Goal: find the pressure at which the density of GdInCuO4 (I4mm) is 8.17 g/cm³, give or take 0.01 g/cm³. The calculations are done with PBEsol in VASP. Only a fixed set of settings is available for runs, namely 0, 2, 4 and 6 GPa.

Our first run is at 0 GPa, with a result of 7.88 g/cm³. So far the result is too low. The physics helps here: pressure raises the density. Following that, we go to 2 GPa, which gives 7.98 g/cm³. From a straight line through the last two points, the target should be at roughly 5.8 GPa. At 6 GPa, the nearest setting, we get 8.17 g/cm³. This is close enough to the target of 8.17 g/cm³, which ends the search after three runs.

All runs mentioned so far are listed below in the order they were carried out.

```
pressure (GPa)  density (g/cm³)
0                          7.88
2                          7.98
6                          8.17
```